Which of 14 crystals with the Heusler structure has a volume per atom of 16.023 Å³, within 0.200 Å³? I calculate the volume per atom candidate by candidate with HISS in the unnamed code. The mean atomic mass is already known for each candidate:

| candidate | mean atomic mass (u) |
|---|---|
| Al2RhIr | 87 |
| LiNi2Ge | 49 |
| Al2CuIr | 77 |
| MnAlCu2 | 52 |
| HfAlNi2 | 81 |
| Al2PtIr | 110 |
| ZrAlNi2 | 59 |
| Al2CoIr | 76 |
| FeCo2Ge | 62 |
| TiTaW2 | 149 |
| VAlNi2 | 49 |
| TaNbW2 | 160 |
| TaAlNi2 | 81 |
| LiCo2Ge | 49 |

Guide for the search: among crystals with the Heusler structure, earlier results show that a higher mean atomic mass mostly comes with a larger volume per atom.

For the first candidate, LiNi2Ge, the result is 10.885 Å³.

The value is below the target. I move to TaNbW2, whose mean atomic mass is higher (160 u), and obtain 16.598 Å³.

I estimate with a straight line through the last two results that the target lies at a mean atomic mass of about 149 u. The nearest remaining candidate, TiTaW2 (149 u), gives 16.248 Å³.

Too high. The next candidate has a lower mean atomic mass: Al2PtIr (110 u). The result is 13.739 Å³.

After four runs I end the search here. By the results so far and the rule I followed, the mean atomic mass of the wanted crystal should lie between 110 u and 149 u. None of the remaining candidates has a value in that range. The nearest I came was 16.248 Å³, for TiTaW2.